## Which biaxial strain in the (11-20) plane gives InBSb2 (P3m1) the wanted Fermi velocity

The task is to find the biaxial strain in the (11-20) plane that gives InBSb2 (P3m1) a Fermi velocity of 4.988 ×10⁵ m/s within 0.020 ×10⁵ m/s. Each run is a PBEsol calculation in VASP 6.6.1. Calculations can only be done at -1.6, -0.8, 0, +0.8 and +1.6 %.

A first calculation at −1.6 % returns 4.527 ×10⁵ m/s.

The first result, taken at the outermost setting, was under the target. The search can only move one way from there, so 0 % followed, giving 4.833 ×10⁵ m/s.

A straight line through the last two runs reaches the target at about +0.81 %. The nearest available setting is +0.8 %, which gives 4.938 ×10⁵ m/s.

That moved toward the target without reaching it, so the next run is at +1.6 %. It gives 5.019 ×10⁵ m/s.

Neither +0.8 % nor +1.6 % gets within the tolerance of the target value 4.988 ×10⁵ m/s, although the target lies between their results and no setting lies between them. +1.6 % is nearer, at 5.019 ×10⁵ m/s. Linear interpolation between the two gives about +1.29 %.